The aim is to find the biaxial strain in the (001) plane at which SnO2 (rutile) has a band gap of 2.908 eV (tolerance 0.020 eV). Calculations were run with HSE06@PBE in GPAW. Structures were taken as relaxed with PBEsol prior to the calculations reported here. The available settings are limited to -1.6, -0.8, 0, +0.8 and +1.6 %.

Starting at 0 %, the value obtained is 2.724 eV. As the result falls short of the target and one run cannot indicate the way to go, a further calculation is done at -1.6 %, with a result of 2.894 eV. That lies close enough to 2.908 eV, and the search stops after two runs.